A value of the share of In replaced by Ga is looked for at which the longitudinal speed of sound of AlIn3O6 (R3) lies within 0.10 km/s of 7.00 km/s. The calculations are done in the unnamed code with PBEsol. It should be kept in mind that runs are possible at 0, 33.3, 66.7 and 100 % and at no other settings.

At 66.7 %, the first run gives 7.25 km/s. Here the result lies too high. To find out which way to go, a second run is needed, and it is made at 0 %. A value of 6.46 km/s is obtained. The next setting is found with a straight line through the last two runs, which meets the target at about 46 %. At 33.3 %, the nearest setting available, a value of 6.68 km/s is obtained. The target of 7.00 km/s lies between the results for the neighbouring settings 33.3 % and 66.7 %, but neither result is within the tolerance. No setting meets the target. The closest is 66.7 %, with 7.25 km/s. A straight line between the two results reaches the target at about 52 %.

A complete list of the runs, in the order in which they were made, is given below.

| share replaced (%) | longitudinal speed of sound (km/s) |
|---|---|
| 66.7 | 7.25 |
| 0 | 6.46 |
| 33.3 | 6.68 |